The question is which of 10 crystals of space group P3m1 that contain arsenic has a mean nearest-neighbour distance of 2.54 Å, within 0.01 Å. I calculate the mean nearest-neighbour distance with PBEsol in the unnamed plane-wave code, one candidate at a time.

For each candidate, the mean atomic mass is already known. The table gives it.

| candidate | mean atomic mass (u) |
|---|---|
| GaInAs2 | 83.60 |
| Mg2AsI | 62.61 |
| AlIn3As4 | 83.89 |
| Ga4AsP3 | 55.84 |
| Ga2InSbAs2 | 87.64 |
| Al6SbAs5 | 54.86 |
| Ga6SbAs5 | 76.23 |
| Ga2AsN | 57.09 |
| Al3SbAs2 | 58.76 |
| In6SbAs5 | 98.77 |

Among crystals of space group P3m1 that contain arsenic, a higher mean atomic mass mostly goes with a larger mean nearest-neighbour distance, according to earlier results. That guides which candidate I try.

Ga4AsP3 goes first, at 2.37 Å. Since the result lies below the target, I pick GaInAs2, whose mean atomic mass is higher at 83.60 u. It gives 2.50 Å. A linear estimate places the target at a mean atomic mass near 92.14 u. Among the remaining crystals, Ga2InSbAs2 with 87.64 u is closest. It gives 2.54 Å. This lies within the tolerance, so the search ends with this crystal after three runs.